### Target transverse strain of MnSe (NiAs type): scan in strain along [1-100] under uniaxial stress

This section finds the strain along [1-100] under uniaxial stress giving MnSe (NiAs type) a transverse strain of -0.15 %, within 0.03 %, using PBE calculations in VASP 6.6.1. The permitted settings are -1, -0.5, +0.5 and +1 %. No other values can be requested.

At -1 %, the first calculation yields 0.25 %.

Value so far: too high. Physically, a crystal that is stretched in one direction usually shrinks across it. The search therefore moves to +0.5 %, with the result -0.13 %.

That lies within the tolerance, so no further runs are made.